Which of the films with (11-20) faces that contain selenium has the wanted ionisation energy

Goal: among 8 films with (11-20) faces that contain selenium, find one whose ionisation energy is 6.056 eV within 0.010 eV. Calculations use PBEsol+D3(BJ) in GPAW, one crystal at a time. Before the calculations, the structures were relaxed with r2SCAN. Here is the band gap of each candidate, taken from earlier calculations.

| candidate | crystal structure | film | band gap (eV) |
|---|---|---|---|
| Zn3SeS2(11-20) | P3m1 | 7.7 Å | 2.218 |
| ZnCdSe2(11-20) | P3m1 | 10.3 Å | 1.504 |
| CdHgSeS(11-20) | P3m1 | 8.5 Å | 1.232 |
| MgBeSe2(11-20) | P3m1 | 7.8 Å | 3.006 |
| ZnHgTeSe(11-20) | P3m1 | 6.5 Å | 1.366 |
| CdSe(11-20) | wurtzite | 6.4 Å | 1.784 |
| Zn2TeSe(11-20) | P3m1 | 4.2 Å | 2.719 |
| ZnBeCdSe3(11-20) | P3m1 | 4.0 Å | 2.506 |

Among films with (11-20) faces that contain selenium, band gap and ionisation energy mostly rise together: a larger band gap tends to mean a higher ionisation energy. This guides our choice.

For CdSe(11-20), the first candidate, the ionisation energy is 5.887 eV. Since the result is too low, the next candidate has a larger band gap: ZnBeCdSe3(11-20), at 2.506 eV, giving 6.053 eV. This crystal is the one we were looking for.